Among 16 crystals that contain cobalt, which one has a formation energy of −0.2865 eV/atom, to within 0.0400 eV/atom? Candidates are calculated one after the other with PBEsol in VASP.

The following table gives the mean nearest-neighbour distance of each candidate, taken from previous calculations.

<table>
<tr><th>candidate</th><th>structure</th><th>mean nearest-neighbour distance (Å)</th></tr>
<tr><td>CoNiS2</td><td>P-3m1</td><td>2.30</td></tr>
<tr><td>Mn2CoNi5</td><td>Pmmm</td><td>2.45</td></tr>
<tr><td>CoWSi4</td><td>P4/mmm</td><td>2.34</td></tr>
<tr><td>CdCo2SnO6</td><td>R3</td><td>1.94</td></tr>
<tr><td>Co5Ir3</td><td>Cmm2</td><td>2.47</td></tr>
<tr><td>FeCoNi2</td><td>Pmma</td><td>2.45</td></tr>
<tr><td>TaCo</td><td>WC type</td><td>2.62</td></tr>
<tr><td>CoRh</td><td>P4/nmm</td><td>2.49</td></tr>
<tr><td>ZrCoNiSi2</td><td>I-4m2</td><td>2.36</td></tr>
<tr><td>AlCo4W</td><td>F-43m</td><td>2.42</td></tr>
<tr><td>Al2Co</td><td>I4_1/amd</td><td>2.44</td></tr>
<tr><td>MnFeCo3Pd3</td><td>R-3m</td><td>2.61</td></tr>
<tr><td>CoAg</td><td>P4/nmm</td><td>2.52</td></tr>
<tr><td>BaCo2P2</td><td>I4/mmm</td><td>2.41</td></tr>
<tr><td>TaCo2Cu</td><td>P3m1</td><td>2.49</td></tr>
<tr><td>TaCoSi2</td><td>Pmmm</td><td>2.58</td></tr>
</table>

Previous calculations on crystals that contain cobalt show a tendency for the formation energy to be higher when the mean nearest-neighbour distance is larger. This tendency informs the choice of the next candidate.

1. For CoAg, the first crystal considered, the calculation gives 0.2259 eV/atom.
2. As the result is too high, a candidate with a smaller mean nearest-neighbour distance is taken next. For CoWSi4 (2.34 Å), the calculation gives −0.2933 eV/atom.

With this result the search is complete after two runs. The crystal matches −0.2865 eV/atom within the tolerance.